Finding the thickness of a film with (0001) faces that gives NbC (P6_3/mmc) the wanted work function

The task is to find out at which thickness of a film with (0001) faces the work function of NbC (P6_3/mmc) equals 3.59 eV, within 0.01 eV, using calculations with PBE in Quantum ESPRESSO. One practical point before we go on: calculations can be done only at 4.4, 6.7, 8.9 and 11.1 Å.

Our first run is at 4.4 Å. It gives 3.51 eV. Here is what we know so far: the first run used the end of the range, and its value is too low. The remaining settings all lie on one side of it. Trying 8.9 Å next, we get 3.55 eV.

Since the last step helped but fell short, the next run goes further, to 11.1 Å. It gives 3.60 eV. We have hit the target of 3.59 eV closely enough, so no more runs are needed. In total the search took three runs.